Selecting from crystals of space group Pmm2 by volume per atom

A volume per atom of 11.5 Å³, within 0.7 Å³, is sought among 11 crystals of space group Pmm2, calculating the candidates one by one with PBE in VASP.

The mean atomic mass of each candidate is already known and is listed below.

| candidate | mean atomic mass (u) |
|---|---|
| Co7W | 74.55 |
| Hf3SnO8 | 65.18 |
| GeSn | 95.67 |
| ScTaSn2O6 | 55.93 |
| NiAgMo2 | 89.62 |
| Zn2Cd2TeSe3 | 90.01 |
| Sm4FeNi2Si8 | 66.62 |
| Hf2SiC | 99.27 |
| GaBSbAs | 69.30 |
| Co3NiPdPt | 89.50 |
| GePbSeS | 97.72 |

Among crystals of space group Pmm2, a higher mean atomic mass has mostly come with a larger volume per atom in earlier results, which guides the selection.

The calculation for Hf2SiC, taken first, yields 16.3 Å³. Since the result is too high, Co3NiPdPt is taken next, with its lower mean atomic mass of 89.50 u. It gives 12.6 Å³. Since the result lies above the target, the next candidate should have a lower mean atomic mass. The choice is Co7W (74.55 u), giving 11.4 Å³. The crystal sought is thus found, its value meeting the target of 11.5 Å³ within the tolerance.